Suppose we need a crystal with an elastic constant C13 of 84.15 GPa, within 4.00 GPa, and we have 14 crystals that contain vanadium to choose from. The elastic constant C13 is calculated with SevenNet-l3i5 in SevenNet, one candidate at a time. Before we start, it helps to look at what earlier calculations tell us. The following table gives the volume per atom for each candidate.

| candidate | volume per atom (Å³) |
|---|---|
| Nb3VCN3 (P3m1) | 10.7 |
| Ta2NbVC4 (P-6m2) | 11.2 |
| NbVSi3C5 (P3m1) | 11.4 |
| ScVCu2 (P4/mmm) | 15.4 |
| TaVMoC3 (P3m1) | 10.3 |
| VWSi3Ge (P4mm) | 13.6 |
| HfVCN (P3m1) | 10.6 |
| Ba2ZrVS6 (P-3m1) | 24.4 |
| V2C (CdI2 type) | 11.0 |
| Nb4VN5 (I4/m) | 10.6 |
| Zr2V2SiGe (P4mm) | 16.8 |
| VCu2Ge (P4/mmm) | 13.1 |
| VCrN2 (P4/mmm) | 8.8 |
| VSiSnC (P3m1) | 16.8 |

To choose among the candidates, we rely on earlier results for crystals that contain vanadium. In those, a larger volume per atom has mostly been accompanied by a lower elastic constant C13. A first calculation for HfVCN gives 194.84 GPa. The result is too high. Following our rule, we turn to Zr2V2SiGe, which has a larger volume per atom of 16.8 Å³, and obtain 83.09 GPa. Since this result falls within the tolerance, we have found the crystal that matches 84.15 GPa, after two runs.